**Finding the strain along [0001] under uniaxial stress that gives Al4Pt3Ir (R3) the wanted density**

The task is to find out at which strain along [0001] under uniaxial stress the density of Al4Pt3Ir (R3) equals 12.877 g/cm³, within 0.008 g/cm³, using calculations with PBEsol in the unnamed plane-wave code. One practical point before we go on: calculations can be done only at -2, -1, 0, +1 and +2 %.

The calculation at 0 % comes first and gives 12.838 g/cm³. The current result is too low. We can use what we know, namely that stretching a crystal usually lowers its density, to pick −2 % as the next setting. It gives 12.913 g/cm³. If we draw a straight line through the last two results, it hits the target at about −1.0 %. We run the nearest available setting, −1 %, and get 12.876 g/cm³. Good, that lies within the tolerance of the target value. The search ends here.

Here are all the runs from this walkthrough, shown in the order we ran them.

```
strain (%)  density (g/cm³)
0                    12.838
−2                   12.913
−1                   12.876
```